**Locating a chosen shear modulus among crystals that contain scandium**

Calculations with SevenNet-0, carried out in SevenNet for one candidate after another, are used to find which of 13 crystals that contain scandium has a shear modulus of 61 GPa within 2 GPa.

Each candidate has a volume per atom known from earlier calculations. These values appear in the following table.

```
candidate	volume per atom (Å³)
Sc2SeSO (P6_3mc)	18.184
Sc2Al3In2N7 (R3m)	10.623
Sc4AlN5 (Immm)	10.897
ScTa2GaO8 (Imm2)	11.709
Mg3ScAl3In2O12 (Cm)	11.404
ScGa3O6 (R3)	10.527
LaScAl4 (Pmma)	20.445
ScZn4InO7 (P6_3/mmc)	12.837
Mg3Sc2Al3InO12 (Cm)	11.248
ScInCu2O4 (C2/m)	13.678
Y3ScGa2N6 (C2/m)	12.701
Sc3CdAg2Sn3 (Amm2)	22.356
LiScF4 (R-3m)	11.459
```

Earlier results for crystals that contain scandium show that those with a larger volume per atom mostly have a lower shear modulus. This trend guides the choice of candidates. A first calculation, for ScGa3O6, yields a shear modulus of 73 GPa. Since the value exceeds the target, the search moves to Y3ScGa2N6, whose volume per atom of 12.701 Å³ is larger. Its result is 47 GPa. According to a straight line through the two most recent results, the target corresponds to a volume per atom of about 11.530 Å³. Of the crystals not yet calculated, LiScF4, with 11.459 Å³, lies nearest, and it gives 25 GPa. The step to LiScF4 did not bring the value closer to the target, despite the rule of thumb. Evidently the volume per atom is not the only factor, and the search proceeds. Since the value falls short of the target, the search moves to Sc4AlN5, whose volume per atom of 10.897 Å³ is smaller. Its result is 113 GPa. Above the target as it is, this result calls for a crystal with a larger volume per atom. The choice falls on Mg3ScAl3In2O12, with 11.404 Å³, which gives 61 GPa. With this result inside the tolerance, the search among the crystals stops here.